# Crystals of space group P6_3mc: selection by minimum optical phonon frequency

Goal: a minimum optical phonon frequency of 35.7 cm⁻¹, within 2.0 cm⁻¹, among 11 crystals of space group P6_3mc. Method r2SCAN, program GPAW, one crystal per run. From earlier calculations, volume per atom is already available for each candidate:

<table>
<tr><th>candidate</th><th>volume per atom (Å³)</th></tr>
<tr><td>Ge3C</td><td>17.163</td></tr>
<tr><td>SiGe3</td><td>22.127</td></tr>
<tr><td>Hg2TeS</td><td>30.812</td></tr>
<tr><td>HgS</td><td>26.311</td></tr>
<tr><td>ZnTe</td><td>28.253</td></tr>
<tr><td>ZnCdSe2</td><td>25.587</td></tr>
<tr><td>Zn2TeS</td><td>23.733</td></tr>
<tr><td>ZnHgS2</td><td>22.623</td></tr>
<tr><td>SiGe</td><td>21.442</td></tr>
<tr><td>Hg2SeS</td><td>28.049</td></tr>
<tr><td>Cd2SeS</td><td>26.985</td></tr>
</table>

The choice of candidates relies on earlier results for crystals of space group P6_3mc, in which a larger volume per atom has mostly come with a lower minimum optical phonon frequency. Run 1, Cd2SeS: minimum optical phonon frequency 26.8 cm⁻¹. Below target, so smaller volume per atom next: ZnCdSe2, volume per atom 25.587 Å³, gives 31.1 cm⁻¹. Estimate by straight line: volume per atom ≈ 24.091 Å³. Next Zn2TeS (23.733 Å³): 36.6 cm⁻¹. This crystal fits. No further candidates checked.